Searching crystals of three elements for a given longitudinal speed of sound

In this exercise we search among 12 crystals of three elements for one whose longitudinal speed of sound is 4.04 km/s within 0.20 km/s. Each candidate is calculated in turn with PET-OMat-S+D3(BJ) in UPET 0.3.1.

We start from what earlier calculations have already established, namely the mean nearest-neighbour distance of each candidate, given in the table that follows.

| candidate | structure | mean nearest-neighbour distance (Å) |
|---|---|---|
| Cs2SnBr6 | Fm-3m | 2.917 |
| Zr3Ge3N8 | Imm2 | 1.970 |
| MgPbP2 | I-42d | 2.547 |
| Hg5TeSe4 | I-4m2 | 2.698 |
| Na2Se2S | Cmc2_1 | 2.535 |
| Cd2HgS3 | P3m1 | 2.543 |
| Zn4Te3Se | P3m1 | 2.566 |
| Al5InAs6 | C222 | 2.469 |
| CsPt2Te3 | R-3m | 2.779 |
| Al3SbAs2 | C222_1 | 2.493 |
| MgCdSe2 | R3m | 2.592 |
| AlGa4P5 | R3m | 2.357 |

For crystals of three elements, earlier results indicate that mean nearest-neighbour distance and longitudinal speed of sound mostly run against each other. A larger mean nearest-neighbour distance tends to mean a smaller value of longitudinal speed of sound, and we let this steer the search.

Beginning with Al5InAs6, we find 5.40 km/s.

The value lies above the target, so the next candidate should have a larger mean nearest-neighbour distance. We take Hg5TeSe4, with 2.698 Å, and obtain 2.85 km/s.

A straight line through the last two results puts the target at a mean nearest-neighbour distance of about 2.591 Å. Of the candidates left, MgCdSe2 comes nearest with 2.592 Å, and it gives 3.93 km/s.

With this result the search ends, since the crystal matches the target of 4.04 km/s.